# Pressure required for a target maximum zone-centre phonon frequency without LO shift in RbF (rock salt)

The aim was a maximum zone-centre phonon frequency without LO shift of 161.7 cm⁻¹ for RbF (rock salt), with a tolerance of 2.0 cm⁻¹, reached by varying the pressure. All runs were done in VASP at the PBEsol level. Runs were available for 0, 1, 2 and 3 GPa, and only for these.

Starting at 0 GPa, the calculation returned 150.0 cm⁻¹.

The value from the first run was too low. That run had used an extreme setting, so all remaining settings lay on one side of it, and 2 GPa came next, giving 174.1 cm⁻¹.

From the last two runs, a linear estimate placed the target near 1.0 GPa. Since 1 GPa was the closest available setting, it was used, giving 162.9 cm⁻¹.

This was within the tolerance, and the search ended after three runs.

All runs are collected in the table below, in the sequence in which they were performed.

| pressure (GPa) | max. phonon at Γ, no LO shift (cm⁻¹) |
|---|---|
| 0 | 150.0 |
| 2 | 174.1 |
| 1 | 162.9 |